Which of 12 crystals that contain oxygen has a Young's modulus of 247.1 GPa, to within 10.0 GPa? We calculate the Young's modulus with SevenNet-l3i5+D3(BJ) in SevenNet, one candidate at a time.

We start from values of formation energy that were already calculated for every candidate:

```
candidate,structure,formation energy (eV/atom)
TiSiO4,F-43m,-2.84
HfO2,rutile,-3.59
SiO2,rutile,-2.73
Mg2TiSiO6,R3,-2.88
NaLiNbSbO6,R3,-2.09
SnSiO4,C2,-2.04
ScAlGa2O6,R3,-2.60
Na2InH4O4F,P4/nmm,-1.50
ScAl3O6,R3,-3.19
La3ScO6,R3,-3.49
ZnCdC2O6,R32,-1.42
SrSnO2,P2_1/c,-2.12
```

To choose the next candidate, we use a trend seen in earlier results for crystals that contain oxygen: where the formation energy is higher, the Young's modulus is mostly lower.

First we calculate NaLiNbSbO6 and find 206.2 GPa.

This is too low, so we turn to a crystal with a lower formation energy: SrSnO2, whose formation energy is −2.12 eV/atom. It gives 69.2 GPa.

Contrary to the rule of thumb, SrSnO2 took us further from the target. The formation energy is evidently not the only factor, so we carry on. We fall short of the target, so the next candidate is ScAl3O6, with a lower formation energy of −3.19 eV/atom. Its result is 297.0 GPa.

A straight line through the last two results puts the target at a formation energy of about −2.96 eV/atom. Among the crystals left, Mg2TiSiO6 comes nearest, with −2.88 eV/atom, and it gives 239.3 GPa.

That is close enough to the target of 247.1 GPa, so this crystal is our answer.